The density of Al2Ga2InP5 (R3m) should come to 3.54 g/cm³, within 0.03 g/cm³. I search over the biaxial strain in the (11-20) plane, with PBE in CP2K. I can only run the calculation at -3, 0, +1.5 and +3 %.

At -3 % the result is 3.63 g/cm³.

So far the result is too high. I know that stretching a crystal usually lowers its density. That points to 0 %, and there I got 3.48 g/cm³. There is no setting to report. The target sits between the results for the adjacent settings -3 % and 0 %, and neither is close enough. Of the two, 0 % is closer (3.48 g/cm³). On a straight line between them, 3.54 g/cm³ corresponds to about -1.2 %.